We calculate the bulk modulus of 10 crystals of space group C2 that contain nitrogen one by one with PET-OMat-S in UPET until one reaches 124.7 GPa within 10.0 GPa.

The table below collects the formation energy of every candidate from earlier calculations.

```
candidate    formation energy (eV/atom)
Hf3Ge3N8                         −0.759
Mg3Zn3In4N8                      −0.036
Sc3Al2InN6                       −1.255
Ge3Sn3N8                          0.140
Ta3Nb3C4N2                       −0.508
CaMgHN                           −0.698
Ta3Nb3C2N4                       −0.845
TaNb3N4                          −1.163
TaNbN2                           −1.125
Ga2In4As5N                       −0.148
```

Among crystals of space group C2 that contain nitrogen, a higher formation energy mostly goes with a lower bulk modulus, according to earlier results. The search uses this to pick the next candidate.

The search starts at CaMgHN, whose bulk modulus is 68.9 GPa.

This is too low, so we turn to a crystal with a lower formation energy: Ta3Nb3C2N4, with −0.845 eV/atom, which gives 283.2 GPa.

A straight line through the last two results puts the target at a formation energy of about −0.736 eV/atom. Of the remaining candidates, Hf3Ge3N8 comes closest, with −0.759 eV/atom, and gives 121.2 GPa.

This crystal meets the target of 124.7 GPa, and the search stops.